Task: find, among 13 crystals that contain gallium, a crystal whose band gap is 0.279 eV (tolerance 0.020 eV). Method: PBE+D3, program: Quantum ESPRESSO 7.5, one candidate per run. The geometries come from an earlier relaxation with PBE. The candidates, with their known mean atomic mass:

| candidate | mean atomic mass (u) |
|---|---|
| Ga3AlAs4 (R3m) | 66.98 |
| GaIn5As6 (P3m1) | 91.11 |
| AlGaInAs3 (Imm2) | 72.72 |
| GaInCu2O4 (P-3m1) | 46.95 |
| Al5GaSb3As2P (Pm) | 62.56 |
| Zn2Al2GaInO8 (C2/m) | 35.52 |
| AlGaBiP (Pmm2) | 84.16 |
| GaInN2 (P3m1) | 53.14 |
| AlGaInSb3 (Imm2) | 96.13 |
| GaInSb2 (P3m1) | 107.02 |
| Ga2PCl (Pmn2_1) | 51.47 |
| Ga2PN (P3m1) | 46.11 |
| Ga3InAs4 (Cm) | 77.96 |

Among crystals that contain gallium, a higher mean atomic mass has mostly gone with a smaller band gap in earlier results. The search uses this as a guide. GaInSb2 is calculated first and gives 0.000 eV. The last result is too low, so the next candidate has a lower mean atomic mass: AlGaInSb3, with 96.13 u. It gives 0.000 eV. Too low. Next is a crystal with a lower mean atomic mass, namely AlGaBiP (84.16 u), which gives 0.000 eV. Too low, so a lower mean atomic mass is chosen: AlGaInAs3, at 72.72 u. Result: 0.265 eV. This is the crystal that was looked for. The search took four runs.